### Finding a crystal with a wanted maximum zone-centre phonon frequency without LO shift among crystals of space group Amm2

This part looks for a crystal among 9 crystals of space group Amm2 whose maximum zone-centre phonon frequency without LO shift is 549.4 cm⁻¹, with a tolerance of 20.0 cm⁻¹. Candidates are calculated one after the other with r2SCAN, using the unnamed code.

For each candidate, the mean nearest-neighbour distance has been calculated before, and the values are given in the table below.

```
candidate    mean nearest-neighbour distance (Å)
Ga4AsP3                                    2.370
In4AsP3                                    2.568
Al2In2BiAs3                                2.562
SrTi2SnO6                                  1.969
BaSrZr2O6                                  2.236
Al4SbAs3                                   2.486
Na5LiS6                                    2.479
Al4AsP3                                    2.382
Al2Ga2SbAs3                                2.483
```

Earlier results for crystals of space group Amm2 show that those with a larger mean nearest-neighbour distance mostly have a lower value of the maximum zone-centre phonon frequency without LO shift. This was used to guide the choice of candidates.

1. The search starts with BaSrZr2O6, which gives 759.3 cm⁻¹.
2. Since the result is above the target, a crystal with a larger mean nearest-neighbour distance is chosen next. This is Al2Ga2SbAs3, whose mean nearest-neighbour distance is 2.483 Å, and it gives 360.1 cm⁻¹.
3. The last two results give a straight line. The target lies at a mean nearest-neighbour distance of about 2.366 Å. Of the candidates left, Ga4AsP3 is closest (2.370 Å). It gives 363.3 cm⁻¹.

Taking the results so far together with the rule that guided the search, the crystal we were looking for should have a mean nearest-neighbour distance between 2.236 Å and 2.370 Å. None of the remaining candidates falls in that range, so the search ends here without a match. The closest result was that of Ga4AsP3, at 363.3 cm⁻¹.